**Searching crystals with the rock-salt structure for a target band gap**

Goal: find which of 10 crystals with the rock-salt structure comes to a band gap of 2.28 eV, within 0.30 eV. I ran mBJ in VASP, one candidate after another. I used structures that had already been relaxed with PBEsol.

This table gives the mean atomic mass of each candidate, known before the search.

```
candidate,mean atomic mass (u)
GeTe,100.11
NaH,12.00
CsF,75.95
SrSe,83.30
SnSe,98.84
BaTe,132.47
ZnO,40.69
CaO,28.04
PbS,119.63
MgSe,51.64
```

In earlier results for crystals with the rock-salt structure, the band gap is mostly smaller when the mean atomic mass is higher. This trend guides the choice.

First candidate: ZnO, with 2.84 eV.

That is too high, so next is a crystal with a higher mean atomic mass: CsF, with 75.95 u. It gives 7.56 eV.

For CsF the value went the wrong way despite its mean atomic mass. The rule of thumb does not hold every time, and I carried on. To bring the value down I chose BaTe, with a higher mean atomic mass (132.47 u). It gives 2.25 eV.

This crystal is the match, and the search is finished after three runs.